The lattice parameter a of TiIr (CsCl type) is to be brought to 3.03 Å, within 0.01 Å, by adjusting the pressure. Each setting is calculated with AM05 using VASP. Calculations are available only at the following settings: 0, 4, 8 and 12 GPa.

The first setting tried is 0 GPa, and the value there is 3.08 Å. Because pressure usually shortens the lattice parameters, a value that is too high points the search towards 4 GPa, where the result is 3.06 Å.

The change was in the right direction but too small. Going on to 12 GPa gives 3.03 Å. This is within the tolerance, and the search ends after three runs.